The task is to identify which of 12 crystals that contain lead has a maximum zone-centre phonon frequency without LO shift of 216.4 cm⁻¹ within 20.0 cm⁻¹. Candidates are calculated one after another with PET-OMAD-S, using UPET 0.3.1.

The mean atomic mass of each candidate is already known and is listed in the following table.

| candidate | structure | mean atomic mass (u) |
|---|---|---|
| PbBrF | P4/nmm | 102 |
| Pb8Te7S | Pmmm | 161 |
| Li4Au2GePb | R3m | 88 |
| Ge7Pb3C2 | Cm | 96 |
| MoPb2 | P6_222 | 170 |
| Ta2Pb3O8 | C2 | 85 |
| Cs2SnPbI6 | P4/m | 135 |
| SnPb4Te2S3 | I4mm | 130 |
| BaPb | Cmcm | 172 |
| ZnHg2PbS4 | R3m | 100 |
| Pd3Pb | Cu3Au type | 132 |
| GaIr2Pb | P-6m2 | 165 |

Earlier results for crystals that contain lead show that those with a higher mean atomic mass mostly have a lower maximum zone-centre phonon frequency without LO shift. This was used to guide the choice of candidates.

Starting with PbBrF, a value of 254.1 cm⁻¹ is obtained.

A crystal with a higher mean atomic mass is required because the result lies above the target. SnPb4Te2S3, with a mean atomic mass of 130 u, is calculated next and gives 202.8 cm⁻¹.

This is within the tolerance of the target, 216.4 cm⁻¹, and this crystal is therefore identified as the one sought. The search ended after two runs.